# Finding a crystal with a set ionisation energy among films that contain indium

The task is to find, among 14 films that contain indium, one whose ionisation energy is 5.300 eV, within 0.060 eV. Candidates are calculated one after another with r2SCAN in the unnamed code. Earlier calculations give the following values of band gap for the candidates:

```
candidate            crystal structure                    film  band gap (eV)
Y3In2N5(11-20)                    R-3m                   3.4 Å          0.851
InAs(10-10)                   wurtzite                  11.2 Å          0.886
In2CS(11-20)                       R3m                  11.5 Å          0.528
Al3InSb3As(11-20)                  R3m                   8.7 Å          0.786
InCl(001)                         Cmcm                   6.8 Å          2.313
In2CuAgTe2Se2(100)                  C2                  12.2 Å          0.893
Sc2AlInN4(11-20)                  R-3m                   7.9 Å          1.030
ScInO3(11-20)                      R3c                   8.2 Å          2.559
Ga2In2SbAsN2(11-20)                  –  7 Å, Sb at the surface          0.246
GaInSb2(11-20)                    P3m1                   6.8 Å          0.729
In3AsP2(11-20)                    P3m1                  10.5 Å          1.283
In5Sb2P3(11-20)                    R3m                   4.3 Å          1.739
AlIn2SbP2(100)                    Imm2                  10.5 Å          1.025
ScIn2Cu3O6(010)                   C2/m                  14.8 Å          0.842
```

We choose candidates with one rule in mind: in earlier results for films that contain indium, those with a larger band gap mostly had a higher ionisation energy.

We start with Y3In2N5(11-20). Its ionisation energy comes out as 3.621 eV.

Because the result is too low, ScInO3(11-20) is calculated next. Its band gap of 2.559 eV is larger, and it yields 6.790 eV.

From the last two results, a linear estimate places the target at a band gap of about 1.756 eV. Among the candidates left, In5Sb2P3(11-20) with 1.739 eV is nearest. It gives 5.340 eV.

That matches the target within the tolerance. This crystal is the one we were looking for.